A change in volume per atom of -1.84 %, to within 0.07 %, is sought among 11 point defects in crystals that contain molybdenum. One candidate at a time is calculated with PBE+D3(BJ) in GPAW.

Values of the distance to the site's neighbours are available for all candidates from earlier calculations. They are set out in the following table.

```
candidate    crystal structure                                                             defect  mean distance to neighbours (Å)
TaMoTe2S2                 P3m1                                                             25% Bi                            2.973
TaMoSe3S                  P3m1                   16.7% As, +1% biaxial strain in the (0001) plane                            2.718
TaMoTe3S                  P3m1                                                           16.7% Bi                            2.955
TiMoS4                   P-6m2                                         Cl-doped, cell of 24 atoms                            2.476
Mo2SeS3                  P-6m2                                         Re-doped, cell of 36 atoms                            2.451
Mo4Te3Se2S3               P3m1                                                           16.7% Sb                            2.707
Mo4SeS7                     Pm                                                           14.3% As                            2.539
WMoSe3S                   P3m1  P-doped, −2% biaxial strain in the (0001) plane, cell of 24 atoms                            2.419
Nb2WMoS8                  P3m1                                                           16.7% Ta                            2.448
Nb2Mo2Se3S5               P3m1                                                           11.1% Sb                            2.952
WMoSe4                    Pmma                                          P-doped, cell of 24 atoms                            2.408
```

In earlier results for point defects in crystals that contain molybdenum, the distance to the site's neighbours and the change in volume per atom mostly rise together: a larger distance to the site's neighbours is accompanied by a larger change in volume per atom. The choice of candidates follows this trend.

The first candidate is Mo4SeS7 with 14.3% As, and its change in volume per atom comes out as -0.01 %.

Too high a value calls for a smaller distance to the site's neighbours, and P-doped WMoSe3S, with 2.419 Å, is calculated next, yielding -1.81 %.

This is the crystal that was sought, and the search ends after two runs.